### Biaxial strain in the (001) plane as a route to a target volume per atom in Li2BiAsF12 (P-1)

Calculations with PBE in the unnamed plane-wave code are used to find the biaxial strain in the (001) plane at which Li2BiAsF12 (P-1) has a volume per atom of 14.253 Å³. A deviation of up to 0.030 Å³ is accepted. Runs can only be done at -0.8, 0, +0.8 and +1.6 %.

The search starts at +1.6 %. The result is 14.615 Å³. So far the result is too high. It is known that stretching a crystal usually gives it more volume. This points to +0.8 % as the next setting, which gives 14.427 Å³. A straight line through the last two runs reaches the target at about +0.06 %. The nearest available setting is 0 %, which gives 14.246 Å³. That lies within the tolerance around the target of 14.253 Å³. The search stops here.